The aim is to find the biaxial strain in the (001) plane that brings the density of TiO2 (C2/m) to 3.862 g/cm³, within 0.008 g/cm³. We answer this with Buckingham in LAMMPS. The available settings are limited to -3, -2, -1 and 0 %.

A first run at −1 % gives a value of 3.758 g/cm³.

We know that stretching a crystal usually lowers its density. As the present value is too low, the search continues with −3 % and obtains 3.862 g/cm³.

The search therefore ends after two runs, since the result falls within the tolerance.